The aim here is to find the biaxial strain in the (001) plane at which AlN (rock salt) has an electronic permittivity of 5.08, give or take 0.01, using calculations with PBEsol in the unnamed plane-wave code. Only certain settings are open to the calculations here, namely -3.6, -2.4, -1.2 and 0 %.

The first run, at 0 %, gives 5.17. The search began at an extreme setting, and the result came out too high. That leaves settings on one side only. Trying -1.2 % next gives 5.12.

A linear estimate from the last two runs points to roughly -2.2 %, so the next run is at -2.4 %, the nearest available, giving 5.08. That is within the tolerance, so the search stops here.

Below, the runs are listed one by one, in the same order as they were performed.

| strain (%) | electronic relative permittivity |
|---|---|
| 0 | 5.17 |
| -1.2 | 5.12 |
| -2.4 | 5.08 |